# Selecting a crystal by its minimum direct gap from among crystals of space group Pm

Which of 12 crystals of space group Pm has a minimum direct gap of 2.57 eV, within 0.10 eV? The minimum direct gap is calculated for one candidate at a time, with PBE0 in VASP 6.6.1. The crystal structures had been relaxed with r2SCAN before these calculations. The following table gives the known mean atomic mass of every candidate.

| candidate | mean atomic mass (u) |
|---|---|
| AlIn5SbAs5 | 91 |
| ScAlGa2N4 | 33 |
| YSc4In3N8 | 45 |
| NaAuH2S2 | 48 |
| Ag6AsPS8 | 63 |
| Cd3Hg3Te4S2 | 126 |
| HfWO5 | 63 |
| Sc4AlIn3N8 | 41 |
| Cd3HgSe4 | 107 |
| Mg2BeCd2HgTe6 | 104 |
| ScAlGaInAs4 | 70 |
| Hf2SiPbO8 | 60 |

Since earlier results for crystals of space group Pm show that a higher mean atomic mass mostly comes with a smaller minimum direct gap, the candidates are chosen with this in mind.

For Hf2SiPbO8, taken first, the result is 3.75 eV. This is too high, so a crystal with a higher mean atomic mass is chosen next: AlIn5SbAs5, with a mean atomic mass of 91 u. It gives 1.19 eV. A linear estimate from the last two results suggests a mean atomic mass of about 74 u. The closest remaining candidate is ScAlGaInAs4, at 70 u, which yields 2.03 eV. Since the value lies below the target, Ag6AsPS8 follows, with its lower mean atomic mass of 63 u. It yields 2.54 eV. This crystal is therefore the one that was sought, and the search ends here.